An effective hole mass of 1.01 mₑ, within 0.02 mₑ, is wanted from one of 9 crystals that contain zinc. Calculations with LDA in GPAW 26.7.0 test the candidates one after another.

The band gap of every candidate is known from earlier calculations. The table lists them.

```
candidate      structure  band gap (eV)
ZnCdSeS              R3m            1.1
Na4MgZn3As4        I-42m            0.5
MgZn2O3             Imm2            1.5
ZnHgS2            P6_3mc            0.4
ZnS          zinc blende            2.1
ZnGeN2              R-3m            0.7
Li2ZnSnS4          I-42m            1.7
Zn5Hg3S8              Pm            0.7
ZnCdW2O8              P2            2.8
```

A guide for crystals that contain zinc: when the band gap is larger, the effective hole mass is mostly larger. Earlier results show this.

We start with ZnGeN2, which gives 0.62 mₑ.

This lies below the target. We move to a larger band gap and pick Li2ZnSnS4 (1.7 eV). It gives 0.53 mₑ.

The result for Li2ZnSnS4 moved away from the target, against the rule of thumb. So band gap is not all that counts. The search goes on. Since the value is too low, the next candidate has a larger band gap. That is ZnCdW2O8, with 2.8 eV. Its result is 1.02 mₑ.

The target was 1.01 mₑ, and this crystal meets it. We stop after three runs.